Finding the biaxial strain in the (0001) plane that gives NbWTeSe3 (P3m1) the strain normal to the plane we want

The question here is simple: which biaxial strain in the (0001) plane gives NbWTeSe3 (P3m1) a strain normal to the plane of -1.243 %, to within 0.200 %? We answer it step by step with PBE+D3(BJ) calculations in the unnamed code. You cannot pick any setting you like, though. A run can be carried out at -3, -1.5, +1.5 and +3 % only.

A first run at -1.5 % returns 0.743 %. With the value currently too high, we can use the fact that a crystal that is stretched in a plane usually gets thinner across it. This points us to +1.5 %, which gives -0.598 %.

If we draw a straight line through the last two results, it meets the target at roughly +2.9 %. We therefore run at +3 %, the closest available setting, and get -1.156 %. This lies within the tolerance, so the search is finished after three runs.